Finding the biaxial strain in the (0001) plane that gives MgGeN2 (R3m) a chosen density

The question is which biaxial strain in the (0001) plane brings the density of MgGeN2 (R3m) to 4.471 g/cm³, within 0.010 g/cm³. Calculations with r2SCAN in VASP 6.6.1 answer it. The set of possible settings is limited to -1.6, -0.8, 0, +0.8 and +1.6 %.

The first run, at 0 %, gives 4.349 g/cm³.

So far the result is too low. Since stretching a crystal usually lowers its density, the next setting is -0.8 %. It gave 4.405 g/cm³.

Fitting a straight line to the last two points puts the target at about -1.74 %. The run at -1.6 %, the nearest option, gives 4.464 g/cm³.

The value falls inside the tolerance. The search took three runs in all.